**Finding the biaxial strain in the (001) plane that gives MgO2 (Pa-3) the wanted mean nearest-neighbour distance**

The task here is to find the biaxial strain in the (001) plane at which MgO2 (Pa-3) has a mean nearest-neighbour distance of 1.6658 Å, allowing 0.0020 Å either way. The calculations use GAM in VASP. I can only run the calculation at the following settings: -4.5, -3, -1.5 and 0 %.

At 0 % the calculation gives 1.6903 Å.

My result is too high at this point. Since stretching a crystal usually moves its atoms apart, the next setting should be −3 %. It gives 1.6655 Å.

This result, 1.6655 Å at −3 %, is within the tolerance, so the search ends after two runs.

An interpolation between the runs suggests that exactly 1.6658 Å corresponds to about −2.96 %.